Here the goal is an ionisation energy of 5.26 eV for Sb2Te3 (single layer), to within 0.02 eV, by adjusting the biaxial strain in its plane. I did the calculations with r2SCAN in the unnamed plane-wave code. Runs are only possible at -2, -1, 0, +1 and +2 %, so I'll stick to those.

I started at +1 % and got 5.19 eV.

That is too low, and one run doesn't tell me which way to go, so I made a second run at 0 %. It gives 5.12 eV.

From a linear estimate on the last two runs, the target should be at about +2.0 %. I went with +2 %, the nearest option, and it gives 5.26 eV.

Since this is within the tolerance, I ended the search here.